Goal: a maximum zone-centre phonon frequency without LO shift of 517.3 cm⁻¹ ± 30.0 cm⁻¹ among 15 crystals of space group I4_1/amd. Candidates are calculated one by one (r2SCAN, the unnamed code).

Known mean nearest-neighbour distances of the candidates, from earlier calculations:

```
candidate  mean nearest-neighbour distance (Å)
CaAg2O2                                  2.128
TiNbC2                                   2.185
ZnCu2O4                                  1.846
Co3Ni2Pt                                 2.478
HfCdN2                                   2.216
SrSi2                                    2.612
SrAg2O2                                  2.157
ScPO4                                    1.641
HfTiC2                                   2.216
LuPO4                                    1.660
HfSiS4                                   2.204
ThGa2                                    2.704
NbBO4                                    1.564
PaCl4                                    2.682
ZrO2                                     2.073
```

Among crystals of space group I4_1/amd, a larger mean nearest-neighbour distance has mostly gone with a lower maximum zone-centre phonon frequency without LO shift in earlier results, and the choice follows this. ThGa2 comes first and yields 264.3 cm⁻¹. Below the target, so a smaller mean nearest-neighbour distance is needed: Co3Ni2Pt, at 2.478 Å, gives 273.7 cm⁻¹. Too low, hence CaAg2O2, with mean nearest-neighbour distance 2.128 Å, which is smaller. It gives 558.7 cm⁻¹. Linear estimate from the last two results: mean nearest-neighbour distance about 2.179 Å. Closest remaining: TiNbC2 at 2.185 Å, result 627.4 cm⁻¹. TiNbC2 moves away from the target, so mean nearest-neighbour distance is not the only factor. Continuing. To come down, the search turns to a larger mean nearest-neighbour distance: HfCdN2 (mean nearest-neighbour distance 2.216 Å) yields 529.4 cm⁻¹. The result meets 517.3 cm⁻¹ within the tolerance, and this crystal is the one looked for.